Which share of Zr replaced by Sc sets the volume per atom of ZrN (rock salt) to a given value

The aim is the share of Zr replaced by Sc at which ZrN (rock salt) has a volume per atom of 11.92 Å³ (tolerance 0.03 Å³). Runs were done with PET-OMat-S in UPET. There are no runs outside 0, 33.3, 66.7 and 100 %, so intermediate settings cannot be checked.

First run, at 100 %: 11.53 Å³.

Too low at the extreme setting means the remaining settings are all on one side. The next run uses 66.7 % and returns 11.71 Å³.

A straight-line estimate through the last two runs gives about 28 %. Running the nearest setting, 33.3 %, yields 11.91 Å³.

That is within the tolerance of the target, so the search stops here after three runs.